### ZrTi3Si2Ge2 (Pm): setting the lattice parameter b by varying the pressure

A lattice parameter b of 3.6519 Å, within 0.0050 Å, is targeted for ZrTi3Si2Ge2 (Pm) by varying the pressure. All runs were made in VASP with r2SCAN. Calculations can be carried out at 0, 4, 8, 12 and 16 GPa only.

A first calculation was made at 0 GPa, giving 3.6791 Å.

The value so far is too high. Since pressure usually shortens the lattice parameters, the next run uses 4 GPa, which gives 3.6510 Å.

This falls within the tolerance, so the search is complete after two runs.